Finding the thickness of a film with (11-20) faces that gives In2PN (P3m1) a chosen minimum direct gap

The minimum direct gap of In2PN (P3m1) is to reach 0.39 eV within 0.07 eV. The thickness of a film with (11-20) faces needed is found by calculations with PBEsol in GPAW 26.7.0. Runs are possible only at 3.8, 5.7, 7.6 and 9.5 Å.

First run at 5.7 Å gives 0.70 eV. Too high, direction unknown from one run. Second run at 9.5 Å gives 0.41 eV. The search is complete after two runs, as this result lies within tolerance.